Which of the crystals that contain sulfur has the wanted minimum direct gap

Which of 11 crystals that contain sulfur has a minimum direct gap of 2.32 eV, within 0.05 eV? The minimum direct gap is calculated for one candidate at a time. The calculations use PBE in SIESTA. These calculations used fixed structures. They had been relaxed earlier with r2SCAN. The table below shows the known mean atomic mass of each candidate.

```
candidate,mean atomic mass (u)
BaFe2S4 (I4/m),53.9
CsTaS3 (P6_3mc),82.0
BaSnS2 (P2_1/c),80.0
AgHgAsS3 (Cc),79.9
Cd2HgSeS2 (Cm),94.8
Zn5TeSe2S2 (Imm2),67.7
BaTeS2 (P-42_1m),82.3
HfP2S6 (Fdd2),48.1
BaPdS2 (Imma),77.0
Ag3AsS3 (R3c),70.7
AgSbS2 (C2/c),73.4
```

Among crystals that contain sulfur, a higher mean atomic mass mostly goes with a smaller minimum direct gap. Earlier results show this. We use it to pick the next candidate.

The first calculation is for Zn5TeSe2S2. It gives a minimum direct gap of 1.34 eV. The result is below the target. A crystal with a lower mean atomic mass is needed. HfP2S6 has a mean atomic mass of 48.1 u, and it gives 2.35 eV. The search ends here. This crystal is the one sought.